What biaxial strain in the (001) plane puts the effective hole mass of MgSn5O6 (P4mm) at 1.444 mₑ? Within 0.020 mₑ is good enough. We try settings one by one with rev-vdW-DF2 in VASP. The choices are -2, -1, 0, +1 and +2 %. Those are the only settings we can run.

We start at 0 %. That gives 1.325 mₑ.

That's too low. One run doesn't tell us which way to go. So we try +2 % next. It gives 1.480 mₑ.

So the target lies between the results at 0 % and +2 %. We pick +1 %, which sits between them. It gives 1.431 mₑ.

That is inside the tolerance. We end the search after three runs.